**Tuning the Fermi velocity of VMn (CsCl type) through the shear strain between [001] and [110]**

This study searches for the shear strain between [001] and [110] that brings the Fermi velocity of VMn (CsCl type) to 4.975 ×10⁵ m/s, to within 0.004 ×10⁵ m/s, using WC calculations in SIESTA 5.4.2. Runs can be performed at 0, +1.8, +3.6 and +5.4 %, and at no settings in between.

A first calculation at 0 % returns 4.999 ×10⁵ m/s.
The opening run sat at one end of the available settings, and the value it produced was too high. The remaining candidates all lie on one side, so +1.8 % comes next. Its result is 4.975 ×10⁵ m/s.
The value of 4.975 ×10⁵ m/s at +1.8 % satisfies the target of 4.975 ×10⁵ m/s, and the search is complete after two runs.